Tuning the volume per atom of V2O5 (P2_1/m) through the biaxial strain in the (001) plane

We searched for the biaxial strain in the (001) plane that gave V2O5 (P2_1/m) a volume per atom of 11.510 Å³, within 0.020 Å³. The calculations used rVV10 in the unnamed code. The available settings were -2.4, -1.2, 0, +1.2 and +2.4 %. No others could be used.

We started at −1.2 %. The result was 11.558 Å³. Stretching a crystal usually gives it more volume. The value so far was too high, so this fixed the side to search. We ran −2.4 % and obtained 11.504 Å³. This lay within the tolerance of the target, so we stopped. By interpolation, exactly 11.510 Å³ corresponded to about −2.27 %.